### Candidates from crystals of two elements for a required minimum direct gap

Search over 10 crystals of two elements for a minimum direct gap of 1.6 eV, to within 0.2 eV. Calculations: HSE06+D4 in the unnamed code, one crystal at a time. The crystal structures used here come from relaxations done with PBE.

The table gives the mean atomic mass of every candidate, already known before the search.

| candidate | structure | mean atomic mass (u) |
|---|---|---|
| RbCl | rock salt | 60.5 |
| SiO2 | rutile | 20.0 |
| RbBr | rock salt | 82.7 |
| InN | wurtzite | 64.4 |
| AlN | wurtzite | 20.5 |
| Au2S | Cmcm | 142.0 |
| Li2S | P6_3/mmc | 15.3 |
| RbF | rock salt | 52.2 |
| BN | wurtzite | 12.4 |
| RbI | rock salt | 106.2 |

Earlier results for crystals of two elements show that those with a higher mean atomic mass mostly have a smaller minimum direct gap. Used this to choose the next candidate.

Run 1: BN, with a minimum direct gap of 9.9 eV.

That is above the target. Moved to a higher mean atomic mass with Au2S, at 142.0 u. Result: 1.5 eV.

Match found: this is the crystal that was looked for. Search closed.